For CdSe (zinc blende), the pressure is sought at which the band gap equals 0.48 eV to within 0.01 eV. Each run uses PBEsol in the unnamed code. The available settings are limited to -2, -1, 0, 0.9, 2.1, 4.5, 9, 15, 22.5 and 30 GPa.

We start at 30 GPa, which gives 0.99 eV.

The value from the first run, at the end of the range, is too high. The search therefore continues on the one remaining side with 4.5 GPa, which yields 0.62 eV.

A straight line through the two latest runs meets the target at roughly -5.15 GPa. The next run is therefore at -2 GPa, the nearest available setting, giving 0.40 eV.

The last two runs, joined by a straight line, point to about 0.36 GPa. At 0 GPa, the nearest available setting, the result is 0.48 eV.

This meets the target of 0.48 eV within the tolerance, and no further runs are needed.